For KCrS2 (R-3m), the band gap is to reach 0.922 eV, within 0.020 eV. The biaxial strain in the (0001) plane needed for this is found with LDA calculations in SIESTA. All structures had first been relaxed with r2SCAN. Values can be obtained at -3.6, -2.4, -1.2 and 0 %, but not in between.

At -3.6 %, the first run gives 0.611 eV. Too low a result at the end of the range leaves only one direction open. The first run gave such a result. The next run therefore uses -1.2 %. It yields 0.820 eV.

A straight line through the last two points crosses the target at about 0.0 %. The run at 0 %, the nearest setting, gives 0.920 eV. At 0 %, the value is 0.920 eV. This meets the target.